## Finding a crystal with a chosen formation energy among crystals that contain manganese

Among 11 crystals that contain manganese, we seek one whose formation energy equals -0.40 eV/atom within 0.05 eV/atom, evaluating the candidates one after another with PBEsol in SIESTA 5.4.2. The following table collects the mean atomic mass, which is known in advance for all candidates.

```
candidate            mean atomic mass (u)
Mn3Te2Se (P-3m1)                       83
Mn3Cd2O5 (I4/mmm)                      47
VMnBe (Ama2)                           38
Mn2AlCo4Ge (P4/mmm)                    56
LaMn4Ga8 (I4/mmm)                      70
MnNiTe2 (P-3m1)                        92
MnIn2O4 (spinel)                       50
LaMn4Zn8 (I4/mmm)                      68
Mn2CoNiP2 (Pmn2_1)                     48
Mn4SeS3 (P3m1)                         49
MnPt5 (Cmmm)                          172
```

Since earlier results for crystals that contain manganese show a higher mean atomic mass mostly accompanying a higher formation energy, the search among them relied on this tendency.

We begin with Mn3Cd2O5, which gives -1.24 eV/atom. To raise the result, we choose a crystal with a higher mean atomic mass, Mn3Te2Se at 83 u, which gives -0.02 eV/atom. A straight line through the last two results puts the target at a mean atomic mass of about 72 u. Of the remaining candidates, LaMn4Ga8 comes closest (70 u), and it gives -0.27 eV/atom. Following a linear estimate of about 63 u for the mean atomic mass, we choose LaMn4Zn8, the closest remaining candidate at 68 u, and obtain 0.01 eV/atom. The result for LaMn4Zn8 runs against the rule of thumb and away from the target, indicating that the mean atomic mass does not fully determine it. The search proceeds. To bring the result down, we choose a crystal with a lower mean atomic mass, Mn4SeS3 at 49 u, which gives -0.37 eV/atom. That places it within the tolerance, and the search concludes after five runs.